A hunt through crystals that contain tungsten for a given density of states near the Fermi level

The task: find, among 13 crystals that contain tungsten, a crystal whose density of states near the Fermi level comes within 0.020 states/eV per atom of 0.431 states/eV per atom. ABINIT computes one candidate after the other with PBE. The table below shows the volume per atom of every candidate, taken from earlier calculations.

```
candidate    structure  volume per atom (Å³)
TiWPC            P-6m2                 12.57
Ti4WC5            R-3m                 10.23
WMo               Cmmm                 15.98
TaAlWC             R3m                 14.24
TaW               Cmmm                 17.02
WC         zinc blende                 13.01
ReW               Cmmm                 15.59
TiAlWC             R3m                 13.74
Ru2W       cubic Laves                 14.97
WP             WC type                 14.66
ZrW2       cubic Laves                 18.70
NbPtIrW           Pmm2                 15.76
WC             WC type                 10.53
```

Earlier data on crystals that contain tungsten suggest that the volume per atom and the density of states near the Fermi level rise together: a larger volume per atom mostly comes with a higher density of states near the Fermi level. The choice of candidates follows this.

WC (WC type) goes first, with a density of states near the Fermi level of 0.144 states/eV per atom.

Too low. We turn to WC (zinc blende), whose volume per atom is larger at 13.01 Å³, and obtain 0.516 states/eV per atom.

Drawing a straight line through the latest two points, we expect the target at a volume per atom of about 12.44 Å³. TiWPC, with 12.57 Å³, is the nearest choice and returns 0.417 states/eV per atom.

This crystal fits the target, and the search finishes after three runs.